### Si2GeSn3N8 (Cm): setting the volume per atom by pressure

Goal: find the pressure at which the volume per atom of Si2GeSn3N8 (Cm) reaches 10.67 Å³, within 0.04 Å³. Calculations with PET-OMAD-S in UPET are used to answer this. Of all possible settings, only 0, 2.5, 5 and 10 GPa can be used in a run.

A first run is made at 0 GPa and gives 11.00 Å³. Current result is too high, and pressure lowers the volume per atom. That points to 5 GPa, which comes out at 10.75 Å³.

That step went the right way but not far enough, so the next run goes further, to 10 GPa. It gives 10.54 Å³. Between the neighbouring settings 5 GPa and 10 GPa the result passes 10.67 Å³, but neither run lands within tolerance. Best available is 5 GPa (10.75 Å³). Interpolating linearly gives about 6.9 GPa.